**Searching crystals of space group R3m for a given volume per atom**

To find which of 11 crystals of space group R3m reaches a volume per atom of 14.47 Å³ (within 0.50 Å³), I ran PBEsol in VASP 6.6.1 on one candidate after another.

For each candidate I already had the mean atomic mass, shown in this table.

```
candidate   mean atomic mass (u)
In2O3                      55.53
V2Ga2CoRe3                107.36
AlRu8W3                   115.59
AlGaIn2N4                  47.80
AlInAs2                    72.91
YSc3AlN5                   32.08
HfPbO2                    104.42
TlSiP                      87.81
TiTa2Co9                   78.35
ScAlN2                     24.99
MgCuO2                     29.96
```

Among crystals of space group R3m, a higher mean atomic mass has mostly gone with a larger volume per atom in earlier results. I relied on that when picking candidates.

1. The first run, on V2Ga2CoRe3, gives 13.33 Å³.
2. The value is too low, so AlRu8W3 is tried next for its higher mean atomic mass of 115.59 u. It gives 14.62 Å³.

This is the one, and the search ends here.